## Search over pressure for a prescribed density of Sr2TiSnO6 (P4/mmm)

The aim is to find the pressure at which the density of Sr2TiSnO6 (P4/mmm) reaches 5.830 g/cm³, within 0.010 g/cm³. This is determined by calculations with MACE-MPA-0 in MACE. Calculations are available only at the following settings: 0, 2.5, 5 and 7.5 GPa.

An initial calculation at 0 GPa yields 5.588 g/cm³. At this stage the result is too low. It is known that pressure raises the density. The search therefore moves to 5 GPa, where the calculated value is 5.756 g/cm³. A linear estimate based on the last two results places the target near 7.2 GPa. The run is made at the closest available setting, 7.5 GPa, and yields 5.833 g/cm³. As this lies within the tolerance, the search terminates here.